Using VASP 6.6.1 with PBEsol, the maximum zone-centre phonon frequency without LO shift is calculated for one candidate at a time, to find which of 12 crystals of space group P-3m1 has a value of 693.21 cm⁻¹, within 20.00 cm⁻¹. From previous calculations, the mean nearest-neighbour distance is known for all of the candidates. These values are collected in the table.

<table>
<tr><th>candidate</th><th>mean nearest-neighbour distance (Å)</th></tr>
<tr><td>LuYO3</td><td>2.225</td></tr>
<tr><td>Si3C</td><td>2.017</td></tr>
<tr><td>HfTi2CN2</td><td>2.161</td></tr>
<tr><td>Ti2CN4</td><td>1.641</td></tr>
<tr><td>Ca2NiPtO6</td><td>1.997</td></tr>
<tr><td>Al3Cu2</td><td>2.458</td></tr>
<tr><td>Cu3AuSn4</td><td>2.605</td></tr>
<tr><td>Hf2CO</td><td>2.256</td></tr>
<tr><td>ZrTi2O6</td><td>2.044</td></tr>
<tr><td>Sn2PbSe3</td><td>2.987</td></tr>
<tr><td>SrSi2Pb2</td><td>2.900</td></tr>
<tr><td>Cs2PtF6</td><td>2.214</td></tr>
</table>

For crystals of space group P-3m1, previous calculations suggest that a larger mean nearest-neighbour distance usually goes together with a smaller value of the maximum zone-centre phonon frequency without LO shift. The search made use of this trend. Cs2PtF6 is calculated first, with a result of 572.05 cm⁻¹. Since the result is below the target, a crystal with a smaller mean nearest-neighbour distance is chosen next. This is HfTi2CN2, whose mean nearest-neighbour distance is 2.161 Å, and it gives 625.62 cm⁻¹. This is too low, so the next candidate has a smaller mean nearest-neighbour distance: ZrTi2O6, with 2.044 Å. It gives 624.71 cm⁻¹. With ZrTi2O6, the value moved away from the target instead of closer, which shows that the mean nearest-neighbour distance does not decide everything. The search therefore continues. Since the result is below the target, a crystal with a smaller mean nearest-neighbour distance is chosen next. This is Ca2NiPtO6, whose mean nearest-neighbour distance is 1.997 Å, and it gives 681.92 cm⁻¹. The result is within the tolerance, which means this crystal is the answer, found after four runs.